**Search over biaxial strain in the (11-20) plane for a chosen volume per atom of GaInSb2 (R3m)**

Question: at which biaxial strain in the (11-20) plane does the volume per atom of GaInSb2 (R3m) reach 30.83 Å³, within 0.08 Å³? I answer it with PBEsol calculations in the unnamed plane-wave code. My calculations are restricted to -2, -1, 0, +1 and +2 %, so the answer has to come from those runs.

Starting point: 0 %, giving 31.57 Å³. The last result is too high, and stretching a crystal usually gives it more volume. I therefore chose -1 % as the next setting. Result: 31.17 Å³. The linear estimate from the last two runs is about -1.9 %. Nearest setting available: -2 %. Result: 30.78 Å³. That is within the tolerance, so I stop here after three runs.